**Searching among crystals that contain hafnium for a wanted longitudinal speed of sound**

In this part I wanted to find out which of 9 crystals that contain hafnium has a longitudinal speed of sound of 6.2 km/s, within 0.1 km/s. I calculated the longitudinal speed of sound for one candidate at a time with PBEsol in VASP.

From earlier calculations, I already knew the mean nearest-neighbour distance of each candidate. These values are listed here:

| candidate | mean nearest-neighbour distance (Å) |
|---|---|
| MgHfSe3 (R-3) | 2.64 |
| HfTaC2 (P4/mmm) | 2.25 |
| ZrHfN2 (P4/mmm) | 2.26 |
| HfRu (CsCl type) | 2.77 |
| LiHfAlPd (F-43m) | 2.71 |
| HfNbW2N4 (P3m1) | 2.15 |
| ZrHf3Al2C2 (P3m1) | 2.44 |
| HfTeS (F-43m) | 2.64 |
| BaSrHf2O6 (Cmmm) | 2.20 |

Since earlier results for crystals that contain hafnium show that a larger mean nearest-neighbour distance mostly means a lower longitudinal speed of sound, I used the mean nearest-neighbour distance to decide where to look next.

I started with MgHfSe3, which gave 4.1 km/s. To bring the result up, I went to BaSrHf2O6, which has a smaller mean nearest-neighbour distance (2.20 Å). Its result was 6.1 km/s. This crystal matches the target of 6.2 km/s within the tolerance, which ended my search.